Objective: the biaxial strain in the (001) plane at which Si3Sn (P-4m2) has a minimum optical phonon frequency of 96.67 cm⁻¹, to within 0.40 cm⁻¹. Method: PBE as implemented in VASP 6.6.1. Calculations are available only at the following settings: -3, -1.5, 0, +1.5 and +3 %.

The first setting, -1.5 %, yields 95.47 cm⁻¹. The value falls short of the target, and the direction of change is not yet known. A run at -3 % gives 91.27 cm⁻¹. The step went the wrong way. A run on the opposite side, at 0 %, gives 97.54 cm⁻¹. The search ends without a match. Adjacent settings -1.5 % and 0 % bracket the target of 96.67 cm⁻¹, yet both results fall outside the tolerance. The nearest result is 97.54 cm⁻¹, from 0 %, and a straight line between the two reaches the target near -0.6 %.